The aim was to find the strain along [001] under uniaxial stress that brings the volume per atom of V2ZnO6 (C2) to 13.249 Å³, within 0.010 Å³. The calculations used PBEsol in VASP. No setting other than 0, +0.5, +1 and +1.5 % is accessible to the calculations.

We started at 0 % and obtained 13.075 Å³. So far the result is too low. It is known that stretching a crystal usually gives it more volume. The search therefore moves to +1 %. There the value is 13.249 Å³. This lies within the tolerance of the target value. No further runs are needed.